The question is at what pressure the density of Ni4SiGe (P-6m2) reaches 8.303 g/cm³, to within 0.020 g/cm³. It is answered by calculations with PBE in CP2K. For reference, the available settings are 0, 2.5, 5 and 7.5 GPa, and no others.

At 0 GPa the calculation returns 8.004 g/cm³.

Because pressure raises the density, and the current value is too low, 2.5 GPa is the setting to try next. It gives 8.111 g/cm³.

The last two runs, joined by a straight line, point to roughly 7.0 GPa. Running at 7.5 GPa, the nearest available, gives 8.310 g/cm³.

This meets the target of 8.303 g/cm³ to within the tolerance, and the search ends.